Our goal is a crystal with a band gap of 7.034 eV, within 0.200 eV, among 15 crystals that contain potassium. With LDA in CP2K 2026.2, we calculate one candidate at a time until we find one. The structures entering these calculations come from an earlier relaxation with r2SCAN.

Below you find the mean atomic mass of each candidate, taken as known before the search starts.

```
candidate	mean atomic mass (u)
KLaAs (Imm2)	84
K2Na2Cl2O (I4/mmm)	30
KLaZrSnO6 (I-4)	48
KNaCl2 (Cmcm)	33
KLaSn2O6 (P4/mmm)	51
KAsTe2 (P4/mbm)	92
KCrS2 (R-3m)	39
KNi2Sb2P2 (Immm)	66
KLaTiO4 (P4/nmm)	41
K2SnI6 (Fm-3m)	106
KHF2 (I4/mcm)	20
KMnCO3F (P-6m2)	25
KHgCO3F (P-6m2)	46
KCSN (Pbcm)	24
K2SnCl6 (Fm-3m)	46
```

Among crystals that contain potassium, earlier results show that the band gap is mostly smaller when the mean atomic mass is higher, which gives us a sensible order in which to test the candidates.

The first candidate is KLaZrSnO6, and the calculation gives 3.599 eV.

Because the value is below the target, we look for a lower mean atomic mass and take KHF2 (20 u). Its result is 6.983 eV.

This crystal is therefore the one we were looking for, and the search ends here.